**Which of the crystals that contain iron has the wanted density**

The question was which of 13 crystals that contain iron had a density of 8.649 g/cm³, within 0.100 g/cm³. I calculated the density for one candidate at a time with optB86b-vdW in VASP 6.6.1. For every candidate the mean atomic mass was already available, as listed below.

```
candidate,mean atomic mass (u)
FeCoNi2 (Pmm2),58.04
MnFeNi6 (P4/mmm),57.87
CrFeNiCu (P4mm),57.52
MnFe (CsCl type),55.39
FeNiGe (P6_3/mmc),62.39
AlFe2W (I4/mmm),80.63
Cr2FeS4 (spinel),41.15
MnFePd6 (P4/mmm),93.66
FePd (CsCl type),81.13
ZnCrFeNi (P4mm),57.98
Fe3SnC (Pm-3m),59.65
Zr2FeNi3 (R-3m),69.06
FeNiPt (P3m1),103.21
```

I relied on a trend seen in earlier results for crystals that contain iron: a higher mean atomic mass mostly came with a higher density.

First I calculated MnFeNi6. Its density was 8.780 g/cm³. Too high, so I moved to a lower mean atomic mass and tried CrFeNiCu, whose mean atomic mass is 57.52 u. The result was 8.573 g/cm³. The result was within the tolerance, so the search among the crystals ended here after two runs.